The question is at which pressure the mean nearest-neighbour distance of ScAl3 (Cu3Au type) reaches 2.793 Å, within 0.004 Å. I approached it with PBEsol calculations in the unnamed plane-wave code. No settings other than 0, 2.5, 5 and 10 GPa can be used for the runs.

At 2.5 GPa, the calculation gives 2.854 Å. Because pressure usually brings the atoms closer together, and the current value is too high, the appropriate next step is 5 GPa. The run there gives 2.832 Å.

Linearly, the target would be reached at about 9.4 GPa. The nearest setting available is 10 GPa, and it yields 2.793 Å. This agrees with 2.793 Å within the tolerance, so no further runs are needed.